This brief looks for the biaxial strain in the (0001) plane at which CrAgS2 (R3m) has a maximum zone-centre phonon frequency without LO shift of 362 cm⁻¹, to within 1 cm⁻¹. The calculations use PET-OMat-S and are run with UPET 0.3.1. For reference, the available settings are -2, -1, 0, +1 and +2 %, and no others.

At +2 %, the first calculation yields 358 cm⁻¹. Since the first run already used the outermost setting and fell short, only one side of the range is left to try. With +1 %, the value comes out at 362 cm⁻¹. The value is now close enough to 362 cm⁻¹, and the search ends after two runs.